### Adjusting biaxial strain in the (0001) plane to obtain a given volume per atom for MgZn5O6 (R3)

This section determines the biaxial strain in the (0001) plane at which MgZn5O6 (R3) attains a volume per atom of 12.209 Å³, within 0.030 Å³, using MACE-MPA-0 calculations carried out in MACE. Calculations are available at -2, -1, 0, +1 and +2 % and at no other settings.

Starting at 0 % gives a value of 12.360 Å³.

With the current result too high, the next step follows from the fact that stretching a crystal usually gives it more volume. That step is -1 %, and its value is 12.228 Å³. With this result inside the tolerance, the search stops here, having taken two runs.